### Finding a wanted band gap among crystals of space group P-43m

This section searches 10 crystals of space group P-43m for a crystal with a band gap of 0.22 eV, allowing a deviation of 0.04 eV. Calculations with r2SCAN+rVV10 in VASP 6.6.1 are carried out for one candidate after another. The atomic positions and cell shapes were optimized in advance with another method, PBE.

Each candidate's mean atomic mass is known beforehand and appears in the following table.

<table>
<tr><th>candidate</th><th>mean atomic mass (u)</th></tr>
<tr><td>GePb4C3</td><td>117</td></tr>
<tr><td>GaIn3As4</td><td>89</td></tr>
<tr><td>GaIn3P4</td><td>67</td></tr>
<tr><td>Si5Ge3</td><td>45</td></tr>
<tr><td>Si7Ge</td><td>34</td></tr>
<tr><td>In4Sb3As</td><td>112</td></tr>
<tr><td>GaIn3Sb4</td><td>113</td></tr>
<tr><td>Si7Sn</td><td>39</td></tr>
<tr><td>Ga3InAs4</td><td>78</td></tr>
<tr><td>Zr3HfS8</td><td>59</td></tr>
</table>

Among crystals of space group P-43m, a higher mean atomic mass has mostly gone with a smaller band gap in earlier results, and the search makes use of this.

The first candidate is GePb4C3, whose band gap comes out as 0.00 eV. The result lies below the target, so the search turns to In4Sb3As, whose mean atomic mass of 112 u is lower. Its calculated value is 0.00 eV. Because the last result is too low, the search moves to a crystal with a lower mean atomic mass, namely GaIn3As4 (89 u). The result is 0.00 eV. This is too low, so the next candidate should have a lower mean atomic mass: GaIn3P4, with 67 u. It gives 1.03 eV. The last two results, joined by a straight line, indicate a mean atomic mass of about 84 u. The next candidate is therefore Ga3InAs4, whose mean atomic mass of 78 u is closest, and the calculation gives 0.21 eV. That result is within the tolerance, so this is the crystal that was sought.